Calculations with PBEsol in VASP 6.6.1 are used to find the biaxial strain in the (010) plane at which Pd2SiGe (Pmn2_1) has a volume per atom of 14.93 Å³, to within 0.02 Å³. The choice is limited to -3, -2, -1 and 0 %, because runs were possible only at these settings.

The first run, at 0 %, gives 15.18 Å³.

Up to this point the value was too high. It is known that stretching a crystal usually gives it more volume, so the search moved to -2 % and obtained 14.93 Å³. This meets the target within the tolerance, which ended the search.